# Adjusting biaxial strain in the (0001) plane to reach a target volume per atom in Al3InO6 (R32)

The question is: what biaxial strain in the (0001) plane brings the volume per atom of Al3InO6 (R32) to 9.29 Å³, to within 0.03 Å³? The calculations use PET-OMAD-S+D3(BJ) in UPET. For this question, the set of allowed settings is fixed: -2, -1, 0, +1 and +2 %.

The first run, at +2 %, gives 9.66 Å³. At this point the result is too high. It is known that stretching a crystal usually gives it more volume. Applying this, the next setting is +1 %, and the run gives 9.53 Å³. The linear estimate from the last two runs is about -0.8 %. At -1 %, the nearest available setting, the result is 9.28 Å³. This result is within the tolerance, and the search ends after three runs.